**The density of crystals of space group Cmcm that contain oxygen: looking for a match**

Calculations with LDA in VASP 6.6.1 are used to identify which of 11 crystals of space group Cmcm that contain oxygen reaches a density of 5.254 g/cm³, within 0.200 g/cm³. The candidates are treated one at a time. Each candidate's mean atomic mass is known from the outset and appears in the table below.

```
candidate  mean atomic mass (u)
BaZnSO                    62.69
LiV2O5                    23.60
SiO2                      20.03
MgTi2O5                   25.00
CaHf2O5                   59.63
BaSr2O3                   60.09
LaPO4                     38.98
BiSbO4                    65.79
LiTa2O5                   56.10
La3NbO7                   56.51
LiNb2O5                   34.09
```

For crystals of space group Cmcm that contain oxygen, earlier work suggests a general tendency: where the mean atomic mass is higher, the density is mostly higher as well. The search makes use of this. The search starts with La3NbO7, which gives 6.579 g/cm³. With the value above the target, LaPO4 is chosen for its lower mean atomic mass of 38.98 u. Its result is 5.795 g/cm³. The target should lie near a mean atomic mass of 26.88 u, by a straight line through the last two results. MgTi2O5 has 25.00 u, the nearest value left. The calculation gives 3.771 g/cm³. A linear estimate from the last two results gives a mean atomic mass of about 35.24 u. LiNb2O5 is nearest among those left. Its mean atomic mass is 34.09 u, and it gives 4.685 g/cm³. The search ends without a candidate to propose. Its guiding rule and the values computed so far narrow the mean atomic mass of the desired crystal to the range from 34.09 u to 38.98 u, and no candidate left untried falls inside it. Of the crystals examined, LaPO4 came closest, at 5.795 g/cm³.